Biaxial strain in the (110) plane as a control on the density of NbP (I4_1md)

To determine the biaxial strain in the (110) plane that gives NbP (I4_1md) a density of 6.54 g/cm³ (within 0.02 g/cm³), I performed calculations with PBEsol in VASP. The available data are limited to the settings -1.5, -0.75, 0, +0.75 and +1.5 %.

The first run, at 0 %, gives 6.62 g/cm³.

It is known that stretching a crystal usually lowers its density. With the current value too high, this points me towards +0.75 %, where the result is 6.54 g/cm³. With this result inside the tolerance, no further runs are needed. The search took two runs.